**The strain along [1-100] under uniaxial stress that gives SiC (P3m1) a chosen uniaxial stress**

For SiC (P3m1), the uniaxial stress depends on strain along [1-100] under uniaxial stress. The aim is a value of −9.15 GPa, within 0.90 GPa. The calculations are done with PBEsol in GPAW. The settings at which a calculation may be performed are restricted to -2, -1, +1 and +2 %.

At +2 %, the first run yields 9.04 GPa. So far the result was too high. It is known that more stretching needs more tensile stress. That pointed to +1 % as the next setting. The run gave 4.58 GPa. A linear estimate puts the target near −2.1 %. The nearest setting available is −2 %. There the result is −9.40 GPa. This is within the tolerance. The search ends here.

The table below lists every run. The runs appear in the order in which they were made.

```
strain (%)	uniaxial stress (GPa)
2	9.04
1	4.58
-2	-9.40
```